Adjusting pressure to reach a target minimum direct gap in SrSnO3 (cubic perovskite)

Calculations at the PBE0 level in VASP are used here to find at which pressure the minimum direct gap of SrSnO3 (cubic perovskite) equals 5.220 eV, within 0.050 eV. All structures come from an earlier relaxation with PBEsol. For now, the runs are limited to the settings 0, 2.5, 5 and 10 GPa.

A first run at 0 GPa comes out at 4.717 eV. Too low at the extreme setting means the remaining settings are all on one side. The next run uses 5 GPa and returns 5.189 eV. Here the result falls within the tolerance around the target 5.220 eV, and the search ends.